Using MS2 in GPAW 26.7.0, we calculate the density of Ga2InAsP2 (P3m1) at several settings of the pressure, looking for the one that gives 5.02 g/cm³ within 0.02 g/cm³. Runs are available at 0, 2, 4 and 6 GPa and at no other settings.

To begin, we try 0 GPa. The result is 4.70 g/cm³. The value so far is too low. We know that pressure raises the density, so the next setting to try is 4 GPa. It gives 4.93 g/cm³. From a linear estimate through the last two runs we get about 5.6 GPa, so we run at the nearest available setting, 6 GPa. It gives 5.03 g/cm³. That result is close enough to 5.02 g/cm³, and we can stop.